**Search among crystals that contain oxygen for a given band gap**

This entry records a search among 10 crystals that contain oxygen for one with a band gap of 8.8 eV, to within 0.2 eV. Candidates are calculated one after another using DSH in VASP. Structural relaxation was carried out separately, with HSE06+D3, before the present calculations. The following table gives the known mean atomic mass of each candidate.

```
candidate  structure  mean atomic mass (u)
BaPbO2        Pmc2_1                  94.1
RuO4            C2/c                  33.0
Ba3PbO4         Amm2                  85.4
BaO        rock salt                  76.7
PbO             Pbcm                 111.6
TeCO             R3m                  51.9
HgO             Pnma                 108.3
SeCO             R3m                  35.7
BaPb3O4           Pm                 102.9
CSO              R3m                  20.0
```

Previous results for crystals that contain oxygen point to an opposing tendency, namely that a higher mean atomic mass mostly accompanies a smaller band gap. This informs the choice.

1. First, BaPb3O4 was calculated, giving 3.4 eV.
2. The result falls short of the target. The next candidate is therefore CSO, whose mean atomic mass is lower at 20.0 u. Its result was 8.7 eV.

The result matches the target of 8.8 eV, so this is the crystal that was looked for. The search took two runs.